**Screening of crystals of space group P4mm that contain arsenic for a target minimum direct gap**

Of 9 crystals of space group P4mm that contain arsenic, one is sought whose minimum direct gap comes to 0.904 eV, within 0.030 eV. Each candidate is calculated in turn with PBE in VASP.

Each candidate's volume per atom, as found in earlier calculations, appears in the table below.

```
candidate,volume per atom (Å³)
Li2Pd4BiAsO8,13.2
BaMg2AsP,29.5
Li2Pt4BiAsO8,13.2
BaCa2AsP,36.7
KNaMg2As2,25.7
Na2Ca2SbAs,32.9
BaSr2AsP,41.8
CsY2AsC,35.3
K2Ca2AsP,32.9
```

The search is guided by a trend seen in earlier results for crystals of space group P4mm that contain arsenic: where the volume per atom is larger, the minimum direct gap is mostly larger as well. First comes Li2Pd4BiAsO8. Its minimum direct gap is 0.846 eV. To raise the result, a crystal with a larger volume per atom is taken: KNaMg2As2 (25.7 Å³). Its result is 0.896 eV. The result lies within the tolerance, so this crystal is the one sought. The search took two runs.